Goal: an ionisation energy of 4.704 eV for MoTe2 (P6_3/mmc), within 0.007 eV, by varying the number of layers. All runs use PBE in SIESTA. All calculations use structures relaxed earlier with rev-vdW-DF2. Only the settings 1, 2, 3 and 4 layers are available for runs.

At 1 layer, the first calculation gives 4.831 eV.

The first run was made at an end of the range, and its value exceeds the target. This leaves settings on one side only, and 3 layers, run next, gives 4.723 eV.

The last step moved toward the target without reaching it. At 4 layers, further on, the result is 4.700 eV.

That is close enough to 4.704 eV, and no further runs are made.